# Finding the biaxial strain in the (100) plane at which TiSnPb2O6 (I4/m) has a desired band gap

Using GPAW with PBE, we searched for the biaxial strain in the (100) plane that brought the band gap of TiSnPb2O6 (I4/m) to 2.103 eV, within a tolerance of 0.010 eV. Only the settings -2, -1, 0, +1 and +2 % were available for the calculations.

We started at 0 % and obtained 2.206 eV. As the value lay above the target and its dependence on the setting was not yet known, a second point at −2 % was calculated. It gave 2.208 eV. The previous step moved away from the target. A run on the opposite side, at +1 %, yielded 2.109 eV. The result was accordingly accepted as matching the target of 2.103 eV, and the search was stopped.